For Al2GaN3 (Cm), we search for the biaxial strain in the (001) plane at which the volume per atom equals 10.96 Å³ within 0.02 Å³. All runs use PBE in VASP. Runs are possible at -1, -0.5, 0, +0.5 and +1 %, and at no other setting.

A first run at +1 % returns 11.15 Å³. We know that stretching a crystal usually gives it more volume. With the current value too high, this points to 0 %, which yields 11.01 Å³.

The last two runs, joined by a straight line, reach the target near -0.36 %. The run at -0.5 %, the nearest setting, returns 10.93 Å³. Neither -0.5 % nor 0 % gives a result within the tolerance, although the target 10.96 Å³ lies between them and no setting exists in between. The best available choice is -0.5 %, with 10.93 Å³. A linear estimate puts the target near -0.31 %.